The question addressed here is which share of As replaced by Sb gives SnAs (rock salt) a lattice parameter a of 4.097 Å, with a tolerance of 0.010 Å. The answer is obtained from PBE calculations in GPAW. Runs can be carried out at 0, 33.3, 66.7 and 100 % only.

The first run, at 100 %, gives 4.361 Å. At the extreme setting used first, the computed value is too high. The remaining settings lie on a single side, and 33.3 % is taken next. It gives 4.187 Å. Moving in the same direction as before, the next run is made at 0 %. It gives 4.096 Å. This is sufficiently close to 4.097 Å, and the search concludes at this point. From the runs on either side, the setting that gives exactly 4.097 Å is estimated by interpolation to be about 0.4 %.

A complete record of the runs described above, in the order of execution, is given below.

```
share replaced (%)  a (Å)
100                 4.361
33.3                4.187
0                   4.096
```